At what strain along [1-100] under uniaxial stress does GaIn3Te2Se2 (P3m1) attain a density of 5.57 g/cm³, to within 0.01 g/cm³? Calculations with r2SCAN+rVV10 in the unnamed plane-wave code are used to answer this. Calculations are available only at the following settings: -4.5, -3, -1.5 and 0 %.

The initial setting is 0 %. This gives 5.50 g/cm³. So far the value is too low. It is known that stretching a crystal usually lowers its density. The search therefore moves to -3 %, and the result is 5.58 g/cm³. This is within the tolerance around the target, and no further runs are needed. The search required two runs in total.